Goal of this workflow: a shortest interatomic distance of 2.498 Å (within 0.006 Å) for SiSe2 (2H-MoS2 type), reached by adjusting the pressure. Each run is a PBEsol calculation in the unnamed code. The set of settings that can be run is fixed to -2, -1, 0, 0.9, 2.1, 4.5, 9, 15, 22.5 and 30 GPa.

We start at 0 GPa and get 2.530 Å. We know that pressure usually brings the atoms closer together. With the current value too high, the workflow steps to 0.9 GPa and obtains 2.523 Å. Drawing a straight line through the last two points puts the target near 4.11 GPa. We run at 4.5 GPa, the closest setting we can use, and get 2.500 Å. The run at 4.5 GPa gives 2.500 Å, which is close enough to 2.498 Å. That completes the search in three runs.